The biaxial strain in the (001) plane at which FePt3 (Cmmm) reaches a given Fermi velocity

At which biaxial strain in the (001) plane does the Fermi velocity of FePt3 (Cmmm) reach 3.64 ×10⁵ m/s, within 0.01 ×10⁵ m/s? Calculations with LDA (VWN) in FLEUR answer this. Before these calculations were made, the structures were relaxed with PBEsol, a different method. We are restricted to the settings 0, +1.5, +3 and +4.5 %, since these are the only ones for which calculations can be run.

A first calculation at 0 % yields 3.72 ×10⁵ m/s.

The first run used a setting at one end of the available range, and its value came out too high. Only the settings on one side of it therefore remain, and the next is +3 %, which gives 3.64 ×10⁵ m/s.

With this result inside the tolerance, the search is complete. It took two runs.